The aim is to find the biaxial strain in the (0001) plane at which the basal-plane product of resistivity and mean free path of YB2 (P6/mmm) comes to 9.40 ×10⁻¹⁶ Ω m², within 0.09 ×10⁻¹⁶ Ω m². Calculations with PBE in VASP are used for this. The available settings are limited to -3.6, -2.4, -1.2 and 0 %, and no runs can be made at other values.

A first run is made at 0 %. It gives 10.57 ×10⁻¹⁶ Ω m². The first value, obtained at the extreme setting, exceeds the target. Only one side is left open, and the next run, with -2.4 %, gives 9.35 ×10⁻¹⁶ Ω m².

The result lies within the tolerance of the target value, so the search is complete after two runs. Interpolating between the runs gives about -2.30 % for a value of exactly 9.40 ×10⁻¹⁶ Ω m².